Calculations with PBE0@PBE in GPAW 26.7.0, one candidate at a time, are used to find which of 10 films with (110) faces has an ionisation energy of 5.927 eV, within 0.100 eV. The crystal structures used here had been relaxed beforehand with PBEsol. The table below lists the band gap for each candidate, taken from earlier calculations.

| candidate | crystal structure | film | band gap (eV) |
|---|---|---|---|
| MgSiN2(110) | I-42d | 6.5 Å | 4.38 |
| CdTe(110) | zinc blende | 11.5 Å | 2.73 |
| GaP(110) | zinc blende | 7.7 Å | 2.53 |
| AlN(110) | rock salt | 17.2 Å | 3.19 |
| GaInP2(110) | Pmn2_1 | 10.7 Å | 2.40 |
| Si3Ge2(110) | C2/m | 7.7 Å, H-capped | 2.80 |
| Mg2ZnGeO4(110) | – | 8 Å, Ge at the surface | 3.68 |
| MgO(110) | rock salt | 8.9 Å | 4.39 |
| MgWO4(110) | I4_1/amd | 9.5 Å | 6.36 |
| SiS2(110) | I-42d | 7.6 Å | 4.15 |

For films with (110) faces, earlier results suggest that the ionisation energy tends to be higher when the band gap is larger. We let this guide the search.

1. The first candidate is MgWO4(110), and its ionisation energy comes out as 8.836 eV.
2. The result is above the target. The next candidate should have a smaller band gap, so we take AlN(110) (3.19 eV) and obtain 5.874 eV.

This crystal meets the requirement, and we stop here after two runs.